Goal: a formation energy of −0.74 eV/atom, within 0.02 eV/atom, among 12 crystals that contain molybdenum. Method: PET-OMAD-S+D3(BJ) in UPET 0.3.1, applied to one candidate after another.

The candidates and their known mean atomic mass:

| candidate | structure | mean atomic mass (u) |
|---|---|---|
| Mo2Se3S | P-6m2 | 76.8 |
| WMoSe3S | Pmn2_1 | 91.5 |
| W2MoSi6 | C222 | 70.2 |
| MoTeSe | P-3m1 | 100.8 |
| MoTeSe | P6_3mc | 100.8 |
| Mo2TeSe2S | R3m | 84.9 |
| WMoSe4 | Pmmn | 99.3 |
| WMoTe3S | Pmn2_1 | 115.8 |
| MoSeS | P3m1 | 69.0 |
| MoTeSe | Pm | 100.8 |
| WMoSe2S2 | Cm | 83.6 |
| WMoSe4 | C2/m | 99.3 |

Earlier results for crystals that contain molybdenum show a trend. Those with a higher mean atomic mass mostly have a higher formation energy. We use this to guide the choice.

1. We calculate WMoSe4 (C2/m) first. Its formation energy is −0.64 eV/atom.
2. The result is too high. WMoSe3S has a lower mean atomic mass, namely 91.5 u. It comes out at −0.73 eV/atom.

That crystal meets the target of −0.74 eV/atom. The search ends after two runs.